The density of CoP3 (Im-3) as a function of biaxial strain in the (111) plane

Using PET-MAD-S 1.6 in UPET 0.3.1, we look for the biaxial strain in the (111) plane at which CoP3 (Im-3) reaches a density of 4.43 g/cm³, allowing a deviation of 0.01 g/cm³. It is worth keeping in mind that the runs are limited to a fixed set of settings, namely -0.75, 0, +0.75 and +1.5 %.

A first calculation at 0 % yields 4.38 g/cm³.

As stretching a crystal usually lowers its density, and the present value is too low, the search moves towards -0.75 %. With this setting we obtain 4.43 g/cm³.

This is within the tolerance of the target, so the search ends here.